Which of the crystals that contain oxygen has the density we are after

To find which of 13 crystals that contain oxygen reaches a density of 3.4 g/cm³ (within 0.2 g/cm³), I calculated candidates one after the other using PBEsol in VASP 6.6.1. The mean atomic mass was already known for every candidate, as listed below.

| candidate | structure | mean atomic mass (u) |
|---|---|---|
| PdO | wurtzite | 61.21 |
| Cs2BrClO6 | Cm | 47.72 |
| SrLaCuO4 | I4mm | 50.58 |
| ZrHfSnPb3O9 | P3m1 | 76.93 |
| ZrSiGe2O8 | Cmmm | 32.71 |
| CaCuO2 | Cmcm | 33.91 |
| K2CaTiO4 | Pmm2 | 28.77 |
| KCrO2 | C2/m | 30.77 |
| Sc2MnSO3 | P-6m2 | 32.13 |
| Ca2TiSnO6 | R3 | 34.27 |
| Zn3Cu2O5 | R3m | 40.32 |
| Ni3Ag2SbO8 | R-3m | 45.83 |
| Ba3ZrPb2O9 | P4/mmm | 70.77 |

Earlier results for crystals that contain oxygen show that those with a higher mean atomic mass mostly have a higher density as well, so I used that to guide the choice. First up was Ni3Ag2SbO8, with a result of 6.7 g/cm³. Since the result was too high, I moved to a crystal with a lower mean atomic mass, K2CaTiO4 (28.77 u), and got 3.4 g/cm³. This one fits, and the search ended after two runs.